### Going through crystals that contain arsenic to match a minimum direct gap

We're looking through 12 crystals that contain arsenic for a minimum direct gap of 0.75 eV, with a tolerance of 0.04 eV. The minimum direct gap of each candidate is calculated with LDA in SIESTA 5.4.2 as we go. Here is the mean atomic mass of each candidate, which is already known:

```
candidate     structure  mean atomic mass (u)
Al3Ga2InAs6          Pm                    65
B2AsP             P-4m2                    32
Ga3InAs2P2           Cm                    67
SrAs2O6           P-31m                    37
AlGa2SbAs2        I-4m2                    73
Al4GaAs5           Imm2                    55
AlGa5As6           P3m1                    69
Ga5As3P2            R3m                    64
In5AsP4             R3m                    77
Ba4As2O          I4/mmm                   102
Al5Ga2Sb2As5        R3m                    64
Mg2AsI              R3m                    63
```

Because earlier results for crystals that contain arsenic show a higher mean atomic mass mostly paired with a smaller minimum direct gap, the mean atomic mass guides which candidate to try.

1. First up is Al4GaAs5, at 1.46 eV.
2. The value is too high. A crystal with a higher mean atomic mass is taken next, AlGa5As6 (69 u), and gives 0.62 eV.
3. Drawing a straight line through these two points, the target falls near a mean atomic mass of 67 u. Closest among the remaining crystals is Ga3InAs2P2 (67 u), which gives 0.72 eV.

Here we have it: this crystal is the one we wanted.